### The biaxial strain in the (001) plane needed for a target density in Si2GeC (P-4m2)

The question for this entry: at which biaxial strain in the (001) plane does the density of Si2GeC (P-4m2) reach 3.99 g/cm³, within 0.01 g/cm³? We answer it with PET-OMAD-S calculations in UPET 0.3.1. Calculations can be done at -2, -1, 0, +1 and +2 %, and at no other setting.

At 0 % the result is 3.90 g/cm³. The value so far is too low. Since stretching a crystal usually lowers its density, the next setting to try is −1 %, which gives 3.95 g/cm³. The linear estimate from the two latest results is about −1.8 %. At −2 %, the nearest available setting, the result is 3.99 g/cm³. That is close enough to 3.99 g/cm³ to count, so the search ends after three runs.

The table below collects every run mentioned so far, kept in the order it was carried out.

```
strain (%)  density (g/cm³)
0                      3.90
−1                     3.95
−2                     3.99
```